The goal is a band gap of 1.124 eV for WMoTe4 (single layer), with a tolerance of 0.010 eV. We vary the biaxial strain in its plane and calculate each case with PBE in CP2K. The choice is restricted. Runs are possible at -1.6, -0.8, 0, +0.8 and +1.6 %, and not at values in between.

The search begins at 0 %, and this run gives 1.009 eV. This falls short of the target. A single run cannot tell us which way to move, so we add a run at -0.8 %. It gives 1.071 eV. Following the straight line through the last two runs leads to about -1.48 %. So the next run is at -1.6 %, which yields 1.124 eV. This is within the tolerance of the target, so the search ends after three runs.